The task in this entry is to find the strain along [111] under uniaxial stress at which the mean nearest-neighbour distance of Ba2ZrSnO6 (Fm-3m) comes to 2.231 Å, with a tolerance of 0.001 Å. I use rigid-ion Morse in LAMMPS 22 Jul 2025. Only the settings -1.5, -0.75, 0, +0.75 and +1.5 % are open to calculation.

At +1.5 % the result is 2.242 Å. So far the result is too high. It is known that stretching a crystal usually moves its atoms apart. This points me to 0 %, and that run gives 2.240 Å. The last step went the right way but not far enough, so I go on to −0.75 %. It gives 2.235 Å. A straight line through the last two runs reaches the target at about −1.35 %. The nearest setting available is −1.5 %, which gives 2.231 Å. This meets the target of 2.231 Å within the tolerance, so no further run is needed.